Runs with PBE in VASP search for the pressure that brings the lattice parameter a of Li2TaPO6 (P4/m) to 4.988 Å, within 0.003 Å. The available settings are 0, 2, 4 and 8 GPa, and nothing in between can be run.

The first run, at 0 GPa, gives 5.023 Å. Because pressure usually shortens the lattice parameters, a value that is too high calls for a move toward 4 GPa. There the result is 4.987 Å. This lies within the tolerance. Done in two runs. For exactly 4.988 Å, interpolation between runs gives about 3.89 GPa.